Tuning the minimum direct gap of Bi5SbTe9 (single layer) through the biaxial strain in its plane

I ask at which biaxial strain in its plane the minimum direct gap of Bi5SbTe9 (single layer) reaches 1.118 eV, within 0.004 eV, and answer this with PBEsol calculations in GPAW 26.7.0. I could only run calculations at -1, -0.5, 0, +0.5 and +1 %, so the answer is restricted to these settings.

I start at 0 % and obtain 1.143 eV. The value so far exceeds the target. To find the right direction, I make a second run at -1 % and find 1.179 eV. Following a straight line through the last two runs, the target should lie near +0.69 %. The nearest available setting, +0.5 %, gives 1.120 eV. The result agrees with 1.118 eV within the tolerance, which concluded the search. In total I made three runs.